Goal: the strain along [0001] under uniaxial stress at which the Poisson's ratio of ZnBeS2 (P3m1) reaches 0.273, within 0.001. Calculations with PBEsol in Quantum ESPRESSO answer this. Calculations can be run at -2, -1, 0, +1 and +2 % and at no other settings.

Starting at 0 % gives 0.279. Too high. One point gives no direction, so the second run is at -1 %, giving 0.285. The last two runs, joined by a straight line, point to about +1.0 %. The nearest setting available is +1 %, which gives 0.273. The result meets the target of 0.273 within tolerance, and the search is complete.